# Matching a wanted minimum direct gap within crystals that contain calcium

Out of 9 crystals that contain calcium, which has a minimum direct gap of 5.798 eV, within 0.200 eV? I computed candidates one after another with HSE06@PBE in GPAW. The structures were relaxed with PBE beforehand. Candidates and their known mean atomic mass:

| candidate | structure | mean atomic mass (u) |
|---|---|---|
| CaPbB4C4 | I422 | 33.9 |
| CaMgI2F2 | R-3m | 59.4 |
| Ca2SeSO6 | Pmn2_1 | 28.7 |
| Ca3BiN | Pm-3m | 68.6 |
| CaHCl | P4/nmm | 25.5 |
| Ca3BN3 | P4/mmm | 24.7 |
| CaPbTe2 | P4/mmm | 125.6 |
| Ca2SiCO6 | R32 | 21.6 |
| Ca2PI | R-3m | 59.5 |

The choice uses a trend from earlier results for crystals that contain calcium: where the mean atomic mass is higher, the minimum direct gap is mostly smaller.

I started with Ca2PI. Its minimum direct gap comes out as 2.918 eV.

Too low. A lower mean atomic mass should help, so the next candidate is Ca3BN3, with a mean atomic mass of 24.7 u. It gives 1.597 eV.

Ca3BN3 breaks the rule of thumb and moves away from the target. The mean atomic mass isn't everything. As the value fell short of the target, Ca2SiCO6, whose mean atomic mass is lower at 21.6 u, was calculated next and gave 5.827 eV.

5.827 eV for Ca2SiCO6 is close enough to 5.798 eV. That took three runs.